# Search over biaxial strain in the (001) plane for a given volume per atom of HfTi3Si4 (Pm)

For HfTi3Si4 (Pm), the biaxial strain in the (001) plane is varied until the volume per atom is within 0.02 Å³ of 14.98 Å³. The runs use PET-OMAD-S in UPET. Results can be obtained for -0.75, 0, +0.75 and +1.5 %, and for no setting in between or beyond.

The first run, at 0 %, gives 15.10 Å³.
The value so far is too high. Since stretching a crystal usually gives it more volume, the next setting is −0.75 %, which gives 14.98 Å³.
The result lies close enough to the target of 14.98 Å³, so no further run is needed.